### Search over strain along [001] under uniaxial stress for a target density of V6CoNi (Pm-3)

For V6CoNi (Pm-3), the question was at which strain along [001] under uniaxial stress its density would equal 7.107 g/cm³, within 0.006 g/cm³. It was answered with PBEsol calculations run in VASP. Only 0, +1, +2 and +3 % were available as settings for the runs.

The first calculation was done at 0 % and gave 7.221 g/cm³.

At this point the result was too high. It is known that stretching a crystal usually lowers its density, so the search moved to +1 %. This gave 7.182 g/cm³.

A straight line through the last two runs reached the target at about +2.9 %. The nearest available setting was +3 %, which gave 7.104 g/cm³.

Since this lay within the tolerance, the search was complete.